**Which pressure gives MnFePdPt (Pmmm) the maximum atomic spin moment I wanted**

At what pressure does MnFePdPt (Pmmm) reach a maximum atomic spin moment of 3.376 μB, within 0.007 μB? I worked it out with PBEsol calculations in VASP. The only settings I can do runs at are 0, 2.5, 5 and 10 GPa.

First I tried 0 GPa. That gives 3.414 μB. With the first run placed at one end of the range of settings and its result too high, all remaining candidates lie on a single side. Among them, 5 GPa comes next, and it gives 3.341 μB.

A linear estimate from the last two runs gives roughly 2.6 GPa, so the next run was at 2.5 GPa, the closest I can do, with 3.377 μB. That meets the target within the tolerance, after three runs.

Here are all the runs I just described, in the order I made them:

```
pressure (GPa),max. spin moment of an atom (μB)
0,3.414
5,3.341
2.5,3.377
```